Calculations with PBE+D3(BJ) in the unnamed code are used to find, among 11 crystals that contain chromium, a crystal whose formation energy equals -1.745 eV/atom to within 0.060 eV/atom. Only one candidate is calculated at a time. The following table lists the mean nearest-neighbour distance of the candidates as determined in earlier calculations.

| candidate | mean nearest-neighbour distance (Å) |
|---|---|
| TiCrI6 (R3) | 2.7403 |
| CrMoS4 (P-6m2) | 2.3419 |
| Cr2SiGeTe6 (R3) | 2.5535 |
| CrTeO6 (Pm) | 1.7245 |
| CrWO6 (Pm) | 1.6812 |
| Cr2S3O3 (Cmm2) | 1.8314 |
| CrMoS6 (Pm) | 2.0874 |
| CrMoSO5 (Pm) | 1.7230 |
| Cr2MoS6 (C2/m) | 2.2715 |
| CrMoSe6 (Pm) | 2.2278 |
| CrMoO6 (Pm) | 1.6671 |

Candidates were chosen with reference to earlier results for crystals that contain chromium, which show that a larger mean nearest-neighbour distance mostly goes with a higher formation energy.

A first calculation is performed for CrTeO6 and yields a formation energy of -1.061 eV/atom. With the result above the target, CrMoO6 is selected next for its smaller mean nearest-neighbour distance of 1.6671 Å. This yields -1.763 eV/atom. This crystal is thus the one sought, and no further candidates were calculated. In total, two runs were made.